# A crystal with the wanted elastic constant C44 among crystals that contain silicon

Here is the search for an elastic constant C44 of 130 GPa, within 6 GPa, among 13 crystals that contain silicon. Each candidate was calculated in turn with PET-OMat-S+D3(BJ) in UPET. Here is the volume per atom for each candidate, taken from earlier calculations:

| candidate | structure | volume per atom (Å³) |
|---|---|---|
| CdSiN2 | R3m | 12.174 |
| Hf3Si3N8 | R3 | 11.562 |
| Si3N4 | I-43d | 9.588 |
| HfSiC2 | P3m1 | 12.974 |
| Zr3Si3N8 | R-3m | 10.872 |
| Hf3Si3N8 | P-6 | 13.397 |
| SiS2 | CdI2 type | 17.953 |
| ZrSi5N8 | I-4 | 10.535 |
| ZnSiN2 | R-3m | 8.555 |
| Si3C3N8 | R3 | 8.890 |
| Si2SeS3 | P-3m1 | 18.949 |
| TiSi5N8 | I-4 | 10.083 |
| Zr2Pt2SiGe | R3m | 18.974 |

Among crystals that contain silicon, a larger volume per atom has mostly gone with a lower elastic constant C44 in earlier results. That steered which candidate I picked next. The first candidate was Hf3Si3N8 (R3), and its elastic constant C44 came out as 84 GPa. With the result too low, Si3C3N8 came next because of its smaller volume per atom (8.890 Å³). It gave 127 GPa. That puts it within the tolerance, so I stopped the search with this crystal.